## Which of the crystals that contain nitrogen has the required Young's modulus

Among 13 crystals that contain nitrogen, we want the one whose Young's modulus lies within 20.0 GPa of 279.8 GPa. We calculate the Young's modulus for one candidate at a time with PET-OMAD-S, using UPET. Previous calculations provide the formation energy for every candidate:

| candidate | formation energy (eV/atom) |
|---|---|
| Hf2NbCN2 (Imm2) | -1.48 |
| Ga3AlN4 (Pm) | -0.83 |
| In5AsP2N2 (I-4m2) | 0.01 |
| Nb5CN4 (R-3m) | -1.09 |
| Zr2VWN4 (Cm) | -1.15 |
| Zr3HfN4 (P-6m2) | -1.93 |
| TlAu3IN (P3m1) | 0.42 |
| Al2PN (R-3m) | -0.56 |
| HfTaWN3 (P3m1) | -0.98 |
| Hf2TaC2N (P-3m1) | -1.29 |
| WMoN2 (Pnnm) | -0.51 |
| In6PN5 (P31m) | 0.01 |
| TiMo3N4 (C2/m) | -0.91 |

For crystals that contain nitrogen, previous results indicate that the Young's modulus mostly falls as the formation energy rises: a higher formation energy tends to mean a lower Young's modulus. The choice of candidate follows this trend. First up is Zr3HfN4, with a calculated Young's modulus of 362.9 GPa. To bring the value down toward the target, we try a higher formation energy. Hf2NbCN2, at -1.48 eV/atom, gives 397.0 GPa. The rule of thumb failed for Hf2NbCN2, whose result moved away from the target. Formation energy is only part of the picture, and the search goes on. Since the value is too high, the next choice is Nb5CN4, whose formation energy of -1.09 eV/atom is higher. It yields 362.8 GPa. Too high. We move to a crystal with a higher formation energy, namely Ga3AlN4 (-0.83 eV/atom), which gives 262.8 GPa. This crystal meets the target of 279.8 GPa within the tolerance, so it is the one we were looking for, found after four runs.